Which of 9 crystals of space group P4/nmm has a transverse speed of sound of 2.329 km/s within 0.060 km/s? Candidates are calculated one at a time with PET-OMat-S in UPET 0.3.1.

The candidates and their known mean atomic mass values are as follows.

```
candidate   mean atomic mass (u)
EuPd2Ge2                   102.0
Mn2AlCo4Ge                  55.7
ZrNiGe2                     73.8
YMnGa                       71.2
MnInGe                      80.8
LaAgSb2                    122.6
NaAuSe                      99.6
CoNiPd4                     90.6
TiMn2Co4Sb                  64.4
```

For crystals of space group P4/nmm, earlier results show that those with a higher mean atomic mass mostly have a lower transverse speed of sound. The next candidate is chosen on this basis.

Starting with LaAgSb2, the calculated transverse speed of sound is 2.064 km/s. To raise the value, a crystal with a lower mean atomic mass is taken: EuPd2Ge2, at 102.0 u. Its result is 1.652 km/s. The value for EuPd2Ge2 is further from the target than before, which the rule of thumb does not predict. Other factors besides the mean atomic mass apply, and the search proceeds. Since the value falls short of the target, MnInGe is chosen next for its lower mean atomic mass of 80.8 u. Result: 2.332 km/s. This crystal satisfies the requirement, so no further candidates are checked. Total: three runs.